## Search over biaxial strain in the (0001) plane for a target mean nearest-neighbour distance of GaInO3 (P6_3/mmc)

The aim is to find the biaxial strain in the (0001) plane at which GaInO3 (P6_3/mmc) has a mean nearest-neighbour distance of 2.017 Å, within 0.001 Å. Each run is a PBE calculation in VASP. Calculations are limited to -1.6, -0.8, 0, +0.8 and +1.6 %.

Run 1, at -1.6 %: 2.009 Å.
The search moves to 0 %, because the value is too low and stretching a crystal usually moves its atoms apart. At 0 % the result is 2.017 Å.
This matches the target within tolerance. Two runs in total.